We look for the pressure at which AlIn2AsP2 (P3m1) has a volume per atom of 22.72 Å³, within 0.09 Å³. The runs use PBEsol in Quantum ESPRESSO. The set of settings for which results can be obtained is limited to 0, 1.5, 3 and 6 GPa.

At 0 GPa, the first run yields 24.48 Å³.

With the value too high, the next setting is chosen on the side indicated by physics: pressure lowers the volume per atom. This gives 3 GPa, with the result 23.51 Å³.

Fitting a straight line to the last two runs gives roughly 5.4 GPa. The closest setting is 6 GPa, where the value is 22.72 Å³.

The deviation from the target 22.72 Å³ is within the tolerance. The search ends here.